The goal is a maximum gap near the Fermi level of 1.834 eV for AlAs (zinc blende), within 0.030 eV, by adjusting the share of As replaced by Bi. The runs below were done with HSE06 in the unnamed plane-wave code. Runs can be set up at 0, 3.7, 6.25 and 12.5 %, but not at any setting other than these.

A first run at 12.5 % comes out at 1.330 eV. The first run used a setting at one end of the range, and its value came out too low. That leaves only the settings on one side, so the next run uses 6.25 %. It gives 1.772 eV. The direction was right, but the step was too short. At 0 % the result is 2.094 eV. Going between 0 % and 6.25 %, where the target must lie, the run at 3.7 % gives 1.930 eV. No setting hits the target. The target of 1.834 eV lies between the results for 3.7 % and 6.25 %, which are neighbouring settings, but neither result is within tolerance. The closest is 6.25 %, with 1.772 eV. A straight line between the two results reaches the target at about 5.2 %.